**Determination of the strain along [0001] under uniaxial stress at which Ge2Sb2Te5 (P-3m1) attains a prescribed density**

It is asked at which strain along [0001] under uniaxial stress the density of Ge2Sb2Te5 (P-3m1) reaches 6.247 g/cm³, within 0.006 g/cm³. The question is answered by calculations with r2SCAN+rVV10 in the unnamed code. The settings open to calculation are restricted to -0.75, 0, +0.75 and +1.5 %.

A value of 6.265 g/cm³ results from the first run, at 0 %.

Because the current result is too high and stretching a crystal usually lowers its density, the search proceeds to +0.75 %. The value found there is 6.235 g/cm³. Although the results for the neighbouring settings 0 % and +0.75 % lie on either side of the target of 6.247 g/cm³, both fall outside the tolerance. The best available result is therefore that for +0.75 %, namely 6.235 g/cm³. If the result is assumed to vary linearly between 0 % and +0.75 %, the target corresponds to about +0.45 %.